The question addressed here is the pressure needed for the density of InNi2 (P6_3/mmc) to reach 9.705 g/cm³ within 0.020 g/cm³. It is answered by PET-MAD-S 1.6 calculations run in UPET. Calculations are available only at 0, 2, 4 and 6 GPa.

The search starts at 0 GPa, where the result is 9.454 g/cm³. It is known that pressure raises the density. Given a result that is too low, the search continued with 2 GPa, which gave 9.583 g/cm³. A straight line through the last two runs reaches the target at about 3.9 GPa. The nearest available setting is 4 GPa, which gives 9.706 g/cm³. The value falls within the tolerance, which ends the search after three runs.